**Pressure and the volume per atom of NiAs (NiAs type)**

At which pressure does the volume per atom of NiAs (NiAs type) reach 13.560 Å³, within 0.040 Å³? Calculations with PET-OMat-S in UPET answer this. Only the settings 0, 2.5, 5, 7.5 and 10 GPa are available for runs.

At 0 GPa, the first run yields 14.370 Å³. A value that is too high calls for a change of setting. Since pressure lowers the volume per atom, the change went toward 2.5 GPa. This gave 14.125 Å³. A straight line through the last two runs reaches the target at about 8.3 GPa. The nearest available setting is 7.5 GPa. It gives 13.678 Å³. The step helped but was too small. Going on to 10 GPa gives 13.483 Å³. No setting meets the target of 13.560 Å³. It falls between the results for 7.5 GPa and 10 GPa, which are neighbours. Both miss the tolerance. 10 GPa comes closest, at 13.483 Å³. Linear interpolation places the target near 9.0 GPa.